I looked for a crystal with a mean nearest-neighbour distance of 2.37 Å, within 0.03 Å, among 14 crystals that contain silicon, working through them one at a time with r2SCAN in VASP.

The mean atomic mass was known beforehand for all candidates, and I have listed it in the table below.

```
candidate     structure  mean atomic mass (u)
Cu2HgSiS4        Pmn2_1                  60.5
HfW3Si5              Cm                  96.7
Cd4SiSnO8          P2/m                  51.7
Si2GePbO8          P3m1                  38.7
SiGe4Sn            P3m1                  72.9
Cd2SiGeAs2P2         P1                  67.2
SiSn2C            P-4m2                  69.4
Zr2Si3Ge3C2         R3m                  50.9
Si3Sn4C9           P3m1                  41.7
Hf3Rh3SiGe2         P-6                 113.1
SiSnC2            P-4m2                  42.7
KGaSiO4            P6_3                  28.7
ZrSiO4             P2_1                  30.6
TiTa2MoSi4         Pmm2                  77.3
```

Earlier results for crystals that contain silicon show that those with a higher mean atomic mass mostly have a larger mean nearest-neighbour distance, and I used this to guide the choice. I started with Zr2Si3Ge3C2, whose mean nearest-neighbour distance came out at 2.18 Å. Being too low, the result pointed to a crystal with a higher mean atomic mass. That was Cd2SiGeAs2P2, at 67.2 u, with a result of 2.37 Å. This is therefore the crystal the search was meant to find, reached after two runs.